Finding the share of Pb replaced by Sn at which the lattice parameter a of ZnCdPb3Se5 (Cm) is 13.876 Å, within 0.020 Å, took several PBE calculations in VASP 6.6.1, which I describe below. Runs are possible only at 0, 33.3, 66.7 and 100 %, so that is the set of settings to choose from.

My starting point was 33.3 %, and the result there was 13.923 Å.

This was above the target, but with only one run I could not tell which direction to take, so I tried 66.7 % next and got 13.873 Å.

Since this lies within the tolerance, the search was complete after two runs.

Interpolating between the runs, exactly 13.876 Å would be reached at about 64.7 %.